For SiO2 (rutile), the biaxial strain in the (001) plane is sought at which the volume per atom equals 7.70 Å³ within a tolerance of 0.02 Å³. The calculations use LDA in CP2K 2026.2. At settings other than -0.75, 0, +0.75 and +1.5 %, no runs could be done.

At 0 %, the first calculation yields 7.67 Å³. The current result is too low, and stretching a crystal usually gives it more volume. This fixes the side on which the next setting is chosen. At +0.75 % the calculation gives 7.75 Å³. Between the adjacent settings 0 % and +0.75 % the result passes the target of 7.70 Å³ without either value lying within the tolerance. The nearest result is that of 0 %, 7.67 Å³. Interpolating linearly, the target would be reached at about +0.28 %.